# Setting the volume per atom of SrTi2GeO6 (P4/mmm) by varying the pressure

The aim is a volume per atom of 11.22 Å³ for SrTi2GeO6 (P4/mmm), within 0.02 Å³. The pressure required is searched for with PBEsol in the unnamed code. No settings other than 0, 2, 4 and 6 GPa were considered in the runs.

Starting at 0 GPa, a value of 11.55 Å³ is obtained. So far the value is too high. 4 GPa is tried next, since pressure lowers the volume per atom. It gives 11.32 Å³. A straight line through the last two runs reaches the target at about 5.7 GPa. The nearest available setting, 6 GPa, gives 11.21 Å³. The target is thus met within the tolerance after three runs.